Aim: a crystal among 10 crystals that contain arsenic with a density of states at the Fermi level of 0.757 states/eV per atom, within 0.020 states/eV per atom. Method: PBE in Quantum ESPRESSO 7.5, one candidate at a time. The candidates and their known mean atomic masses:

```
candidate   structure  mean atomic mass (u)
GaInAsN          Pmm2                    68
BaNi2As2       I4/mmm                    81
Ga2In2AsN3         Cm                    61
Al2AsN           P3m1                    36
InBSbAs          Pmm2                    81
Al2Ga2AsN3         Cm                    39
In3AsP2          P4mm                    80
ZnAlCuAs2        Pmmm                    61
Ga2Sb2AsN3         Cm                    62
AlGaAsN          Pmm2                    46
```

I guide the choice by a trend seen in earlier results for crystals that contain arsenic: those with a higher mean atomic mass mostly have a higher density of states at the Fermi level. I start with AlGaAsN. Its density of states at the Fermi level comes out as 0.175 states/eV per atom. Since the result falls short of the target, I choose BaNi2As2, with a higher mean atomic mass of 81 u. It yields 0.770 states/eV per atom. This crystal is the one I was looking for, so the search ends here.